The pressure needed for a chosen change in volume per atom in ZnSiSe3 (Cm)

Target: a change in volume per atom of -5.29 % for ZnSiSe3 (Cm), with a tolerance of 0.20 %. We vary the pressure and calculate each case with rVV10 in the unnamed plane-wave code. Any run has to use one of 0.5, 1, 1.5 and 2 GPa. Settings in between are not available.

The first run, at 0.5 GPa, gives -2.05 %.

The first run used an end of the available range and gave a value above the target. Only settings on one side remain, so 1 GPa is run next. It gives -3.75 %.

Fit a straight line to the last two results and the target lands at roughly 1.45 GPa. At 1.5 GPa, the nearest setting, we get -5.21 %.

That lands within the tolerance around the target -5.29 %, and we stop.